Here we ask which of 10 films that contain oxygen comes within 0.1 eV of an electron affinity of 3.7 eV. Calculations with PBEsol in the unnamed plane-wave code are run for one candidate after another.

The table below gives the band gap for each candidate, taken from earlier calculations.

\begin{tabular}{lrrr}
\hline
candidate & crystal structure & film & band gap (eV) \\
\hline
Ba3Lu2O6(101) & I4/mmm & 8.4 Å & 2.73 \\
VTlO3(010) & Pbcm & 21.9 Å & 2.66 \\
NbAlO4(010) & Pbcn & 5.6 Å & 3.90 \\
LaAlO3(11-20) & R-3c & 5.4 Å & 3.67 \\
BiVO4(100) & P4/nbm & 5.6 Å & 2.42 \\
Lu4S5O(100) & C2 & 9.8 Å & 2.43 \\
Zr2SO3(100) & – & 10 Å, S at the surface & 1.31 \\
Ba2CuP2O8(001) & C2/m & 13.2 Å & 0.47 \\
Ca2Ti2MnO8(110) & C2/m & 15.6 Å & 1.75 \\
K2Ge2Pb2O7(10-10) & P-3 & 10.0 Å & 2.48 \\
\hline
\end{tabular}

Earlier results show that, for films that contain oxygen, the electron affinity is mostly smaller where the band gap is larger. This is the rule we use to pick candidates.

1. First up is Ba3Lu2O6(101). Its electron affinity is 1.4 eV.
2. We are too low, which points to a crystal with a smaller band gap. With 1.31 eV, Zr2SO3(100) fits, and it gives 5.3 eV.
3. A linear estimate from the last two results suggests a band gap of roughly 1.89 eV. Ca2Ti2MnO8(110), with 1.75 eV, is the nearest candidate left, and its result is 3.6 eV.

With that, this crystal meets the target of 3.7 eV, and no further candidates need checking.